Among 10 crystals of three elements, we seek one with an effective hole mass of 0.64 mₑ ± 0.05 mₑ, computing candidates in turn with PBE using GPAW. Earlier calculations give the minimum direct gap of each candidate:

```
candidate,structure,minimum direct gap (eV)
GaBAs2,P-4m2,0.598
Si3Pb2C5,Cm,1.113
Cu7AuO4,C2/m,0.341
BaLi2S2,P-3m1,3.060
Si3Ge3N8,Imm2,2.104
Zr3TiSe8,Amm2,0.713
TiGe3O8,Immm,1.610
MgZn3O4,Cm,1.273
Cs2TeSe2,Cmc2_1,0.848
Mg3Te2Se,P-6m2,1.030
```

Guided by earlier results, in which crystals of three elements with a larger minimum direct gap mostly show a larger effective hole mass, the search proceeds accordingly.

1. The first candidate, Si3Pb2C5, gives 0.55 mₑ.
2. The result falls short of the target. Next is MgZn3O4, with a larger minimum direct gap of 1.273 eV, which yields 0.67 mₑ.

This crystal is the one sought, and the search ends.